Setting strain along [100] under uniaxial stress so that Al2SeS (Pmn2_1) has the wanted mean nearest-neighbour distance

Which strain along [100] under uniaxial stress gives Al2SeS (Pmn2_1) a mean nearest-neighbour distance of 2.3848 Å, within 0.0010 Å? Each run is a PET-OMat-S calculation in UPET 0.3.1. The available settings are -1.6, -0.8, 0, +0.8 and +1.6 %, and no runs can be made at other values.

At −0.8 % the calculation gives 2.3801 Å. The last result is too low, and stretching a crystal usually moves its atoms apart. The next run therefore uses +0.8 % and gives 2.3906 Å. A straight line through the last two runs reaches the target at about −0.08 %. Nearest available setting: 0 %, giving 2.3854 Å. This meets the target within the tolerance, and no further runs are needed.